The question was which of 13 crystals that contain indium had a maximum zone-centre phonon frequency without LO shift of 686 cm⁻¹, within 20 cm⁻¹. The maximum zone-centre phonon frequency without LO shift was calculated for one candidate at a time with PBEsol in the unnamed plane-wave code. Earlier calculations had given the mean nearest-neighbour distance for each candidate, listed in the table below.

<table>
<tr><th>candidate</th><th>mean nearest-neighbour distance (Å)</th></tr>
<tr><td>ThInTe (P4/nmm)</td><td>3.1218</td></tr>
<tr><td>InSbAsN (P3m1)</td><td>2.3366</td></tr>
<tr><td>In6AsP5 (P3m1)</td><td>2.5505</td></tr>
<tr><td>Al3GaIn2As6 (P3m1)</td><td>2.4835</td></tr>
<tr><td>GaIn3 (Cmmm)</td><td>3.0467</td></tr>
<tr><td>CuInS2 (R3m)</td><td>2.3281</td></tr>
<tr><td>In3AsPN (P3m1)</td><td>2.3748</td></tr>
<tr><td>AlIn2B3N6 (P31m)</td><td>1.6816</td></tr>
<tr><td>Lu2GaInO6 (P-6m2)</td><td>2.0491</td></tr>
<tr><td>Al2In3As5 (R3m)</td><td>2.5335</td></tr>
<tr><td>Lu3InN4 (C2/m)</td><td>2.3340</td></tr>
<tr><td>GaInAsN (P3m1)</td><td>2.2357</td></tr>
<tr><td>La2InSi (Amm2)</td><td>2.9603</td></tr>
</table>

The choice of candidates followed earlier results for crystals that contain indium, in which a larger mean nearest-neighbour distance mostly came with a lower maximum zone-centre phonon frequency without LO shift.

1. First, CuInS2 was taken, giving a maximum zone-centre phonon frequency without LO shift of 332 cm⁻¹.
2. The result was too low, so a crystal with a smaller mean nearest-neighbour distance was taken next: AlIn2B3N6, whose mean nearest-neighbour distance is 1.6816 Å. It gave 1093 cm⁻¹.
3. From the last two results, a straight line gave a mean nearest-neighbour distance of about 2.0274 Å for the target. Lu2GaInO6, at 2.0491 Å, was the nearest remaining crystal and gave 683 cm⁻¹.

As this crystal met the target of 686 cm⁻¹, it was taken as the result of the search.